Among 11 crystals that contain gallium, we seek a crystal whose Debye temperature equals 602 K to within 10 K. Candidates are calculated one after the other with MACE-MPA-0, using MACE. For each candidate, the table below gives the mean nearest-neighbour distance obtained in previous calculations.

```
candidate	structure	mean nearest-neighbour distance (Å)
GaIn5AsN5	Cm	2.146
GaIn2Cu3O6	C2/m	1.928
Sc2Ga2SiO8	C2/m	1.858
AlGa3SbAs3	Cm	2.504
Y2Ga5In	I4/mmm	3.064
MgAlGaSe4	R3m	2.496
AlGa2InO6	P-3m1	1.981
ScGa2BiO6	R3	2.020
AlGaIn2Se6	P-6m2	2.597
Mn2GaCdNi4	R-3m	2.488
GaCuSn2O6	R3	2.031
```

For crystals that contain gallium, previous calculations indicate that the Debye temperature is mostly lower where the mean nearest-neighbour distance is larger. The candidates are selected on this basis.

Starting with GaIn2Cu3O6, one obtains 367 K.

Since the value is too low, the search moves to a smaller mean nearest-neighbour distance and takes Sc2Ga2SiO8 (1.858 Å), which yields 605 K.

With this result the search among the crystals is complete, after two runs.